# Search over the biaxial strain in the (0001) plane for a target mean nearest-neighbour distance of ZnSiN2 (P3m1)

The aim was to find the biaxial strain in the (0001) plane at which the mean nearest-neighbour distance of ZnSiN2 (P3m1) reached 1.793 Å within 0.001 Å. This was determined from PBEsol calculations in GPAW 26.7.0. The grid of settings comprised -0.75, 0, +0.75 and +1.5 % only.

The initial setting was 0 %, giving 1.783 Å. The run so far had given a value that was too low. The next setting, +0.75 %, was taken on the side indicated because stretching a crystal usually moves its atoms apart. It yielded 1.788 Å. A straight line through the last two runs reached the target at about +1.50 %. The nearest available setting was +1.5 %, which gave 1.793 Å. The result met the target of 1.793 Å within the tolerance, so no further runs were made.